The aim is to find the pressure at which AlGa5PN5 (P3m1) has a lattice parameter c of 16.1693 Å, within 0.0200 Å. Method: PET-OMAD-S in UPET 0.3.1. Runs are possible only at the following settings: 0, 4, 8 and 16 GPa.

The search starts at 16 GPa, with a result of 15.8941 Å. 8 GPa comes next, because pressure usually shortens the lattice parameters and the value so far is too low. It gives 16.0713 Å. A linear estimate from the last two runs puts the target near 3.6 GPa. The closest setting, 4 GPa, gives 16.1770 Å. This is within the tolerance of the target, so the search ends.